At which number of layers does the electron affinity of GaTe (P6_3/mmc) reach 4.08 eV, within 0.02 eV? We answer this with PBE+D3(BJ) calculations in VASP. We can run calculations only at 1, 2, 3 and 4 layers.

The search begins at 4 layers, with a result of 4.22 eV. An extreme setting gives the first value, and that value is too high. The search therefore continues on the one remaining side with 2 layers, which returns 4.07 eV. This lies within the tolerance of the target, so the search ends here.